The question is which pressure brings the density of NaLi2Sb (Heusler) to 3.649 g/cm³, within 0.030 g/cm³. Calculations with PBEsol in GPAW answer it. Runs are possible only at 0, 2.5, 5 and 7.5 GPa.

At 0 GPa, the first result is 3.385 g/cm³.

So far the result is too low. Since pressure raises the density, the next setting is 2.5 GPa. It gave 3.631 g/cm³. This is within the tolerance. The search ends.